Which of 10 crystals of four elements has a formation energy of −2.99 eV/atom, within 0.10 eV/atom? We calculate the formation energy for one candidate at a time with PBEsol in VASP.

Earlier calculations give the mean nearest-neighbour distance of each candidate:

| candidate | structure | mean nearest-neighbour distance (Å) |
|---|---|---|
| MgGeSnS3 | P3m1 | 2.683 |
| Ra2SrP2O8 | R-3m | 1.794 |
| Ga4SbAsP4 | R3m | 2.394 |
| LaLuY2O6 | Pm | 2.248 |
| BaTi2SnO6 | Amm2 | 1.991 |
| NaPtRhBi | F-43m | 2.841 |
| LaYTi2O6 | I-42m | 2.068 |
| Ca2MgCuPd | Imm2 | 2.793 |
| Hf2TaNbN4 | P-6m2 | 2.206 |
| Cd5PbTeSe5 | Cm | 2.667 |

Earlier results for crystals of four elements link the two properties: a larger mean nearest-neighbour distance usually means a higher formation energy. We use this to choose.

1. The first candidate is Ga4SbAsP4. Its formation energy comes out as −0.16 eV/atom.
2. This lies above the target. We move to a smaller mean nearest-neighbour distance and pick BaTi2SnO6 (1.991 Å). It gives −2.79 eV/atom.
3. We need to come down, so we choose Ra2SrP2O8, whose mean nearest-neighbour distance is smaller, at 1.794 Å. This gives −2.94 eV/atom.

The target was −2.99 eV/atom, and this crystal meets it. We stop after three runs.